A series of PET-MAD-S 1.6+D3(BJ) calculations in UPET was undertaken to establish the biaxial strain in the (0001) plane at which the density of LuYAl2O6 (R32) lies within 0.020 g/cm³ of 6.834 g/cm³. Only the settings -2, -1, 0, +1 and +2 % are open to calculation in the present work.

The initial run was made at +2 % and produced 6.742 g/cm³.

The value obtained so far is too low. Since stretching a crystal usually lowers its density, the next run was made at +1 %, which gives 6.846 g/cm³.

The tolerance is met, and the search is accordingly closed.

An interpolation between the runs indicates that a value of exactly 6.834 g/cm³ corresponds to roughly +1.12 %.